Identification of a crystal with a specified band gap among crystals of three elements

Among 14 crystals of three elements, a crystal with a band gap of 0.6 eV ± 0.1 eV is sought. Candidates are calculated one after another using GPAW 26.7.0 at the MS2 level. Values of formation energy from earlier calculations are given for all candidates in the following table.

| candidate | structure | formation energy (eV/atom) |
|---|---|---|
| GaAlP2 | I-42d | −0.5908 |
| TaCo2Ir | P4/mmm | −0.4158 |
| MgCu2Ge | Heusler | −0.0419 |
| ScInN2 | P4/mmm | −0.8802 |
| YHF2 | P4/mmm | −2.8217 |
| PbZrO3 | cubic perovskite | −2.4769 |
| LiBC | P6_3/mmc | −0.4256 |
| TaAlPt | half-Heusler | −0.6180 |
| Y2ZnCu | Heusler | −0.2785 |
| TiTaAl2 | Cmmm | −0.3310 |
| MgZnSe2 | P3m1 | −0.9927 |
| CuAgI2 | P-4m2 | −0.1712 |
| Cd2TeSe | P-4m2 | −0.4770 |
| InBN2 | P3m1 | 0.1628 |

In earlier results for crystals of three elements, the formation energy and the band gap mostly move in opposite directions: a higher formation energy goes with a smaller band gap. This trend is used in selecting the next candidate.

1. Starting with MgZnSe2, a value of 2.1 eV was obtained.
2. To bring the value down, the search moved to a higher formation energy: MgCu2Ge, with −0.0419 eV/atom, gave 0.0 eV.
3. A straight line through the last two results put the target at a formation energy of about −0.3136 eV/atom. Of the remaining candidates, TiTaAl2 came nearest (−0.3310 eV/atom) and gave 0.0 eV.
4. To bring the value up, the next pick had a lower formation energy. It was TaAlPt, whose formation energy was −0.6180 eV/atom, and the result was 0.6 eV.

This crystal reproduces 0.6 eV within the tolerance and is therefore the one that was looked for.